## Searching crystals of space group Pmm2 for a given maximum zone-centre phonon frequency without LO shift

Among 13 crystals of space group Pmm2 I want to find one with a maximum zone-centre phonon frequency without LO shift of 180 cm⁻¹, within 20 cm⁻¹. The maximum zone-centre phonon frequency without LO shift is computed with SevenNet-0 in SevenNet for one candidate after another.

The table below lists the mean atomic mass of each candidate, which is already known.

| candidate | mean atomic mass (u) |
|---|---|
| Mg2ScNbO6 | 28.25 |
| LiAlPb2O6 | 54.43 |
| Ta3NbSe10 | 101.82 |
| ZrHf3Se8 | 104.87 |
| Al3BSb2As2 | 60.64 |
| NiPdSiGe | 66.46 |
| Ba3HfTi2O9 | 55.35 |
| Zn8Te3Se3S2 | 75.43 |
| NiIrSi2 | 76.77 |
| Ta3NbS10 | 68.31 |
| CoCuAuPt | 128.63 |
| Ni3Cu3Sn2 | 75.52 |
| TiPbSeO2 | 73.21 |

Among crystals of space group Pmm2, a higher mean atomic mass has mostly gone with a lower maximum zone-centre phonon frequency without LO shift in earlier results, so I let that steer the search.

For LiAlPb2O6, the first candidate, I find 815 cm⁻¹.

The result is too high. The next candidate should have a higher mean atomic mass, so I take CoCuAuPt, with 128.63 u, and obtain 169 cm⁻¹.

The result lies within the tolerance of the target, which makes this the crystal I wanted.